### Search over pressure for a chosen Fermi velocity of Rh (fcc)

This search determined the pressure at which the Fermi velocity of Rh (fcc) equalled 6.52 ×10⁵ m/s within 0.02 ×10⁵ m/s, using PBEsol in the unnamed code. Only the settings 0, 5, 10 and 15 GPa were open to calculation.

The run at 0 GPa came first and gave 6.24 ×10⁵ m/s.

At the outermost setting, the first run had returned a value below the target. The search continued on the one remaining side with 10 GPa, which gave 6.52 ×10⁵ m/s. This was within the tolerance, and the search ended.